At which strain along [0001] under uniaxial stress does the product of resistivity and mean free path of Sc (hcp) come to 8.995 ×10⁻¹⁶ Ω m², within 0.008 ×10⁻¹⁶ Ω m²? This is answered by r2SCAN calculations carried out in the unnamed plane-wave code. The settings available for runs are limited to -4.5, -3, -1.5 and 0 %.

The calculation at 0 % yields 9.089 ×10⁻¹⁶ Ω m².

The opening run at the outermost setting gave too high a value. The search was accordingly continued on the only side left, with -3 %, for which 8.999 ×10⁻¹⁶ Ω m² was obtained. The target of 8.995 ×10⁻¹⁶ Ω m² is thus met within the tolerance, and the search is concluded after two runs.